## Finding a crystal with a chosen longitudinal speed of sound among crystals that contain germanium

The goal is to find which of 17 crystals that contain germanium has a longitudinal speed of sound of 2.57 km/s, within 0.10 km/s. The longitudinal speed of sound is calculated with MACE-MPA-0 in MACE, one candidate at a time. We begin with known values. The following table gives the volume per atom of each candidate from earlier calculations.

```
candidate,structure,volume per atom (Å³)
Ta3Si4Ge2,Fmm2,15.170
GeSn7,Cm,33.943
Ni3Ge,Cu3Au type,11.435
Ge3Sn2C,P3m1,22.677
HfSi4Ge3O16,P1,17.340
GeTeO4,Cmmm,12.258
Mg2Ge2AsP3,C2,23.028
PtGeAs,half-Heusler,19.015
ZnIn2GeO6,P-6m2,12.502
Si3Ge3SnC,Cm,19.697
Pd6SiGe2,P-6,15.202
CaSiGe,R3m,22.750
GeSnBi4Te8,C2/m,32.895
VSiGe,Fdd2,13.526
VSiGe,P4mm,13.672
Cu4SiGeSn2O12,R3,10.451
CdAu2Ru2Ge,P-6m2,16.401
```

The choice of candidate follows earlier results. For crystals that contain germanium, the longitudinal speed of sound mostly falls as the volume per atom rises.

The first crystal to be calculated is Ni3Ge. It gives 5.77 km/s. The value lies above the target. A crystal with a larger volume per atom is therefore next. This is GeSnBi4Te8, at 32.895 Å³. The result is 2.55 km/s. This crystal meets the target. No further candidates need to be checked.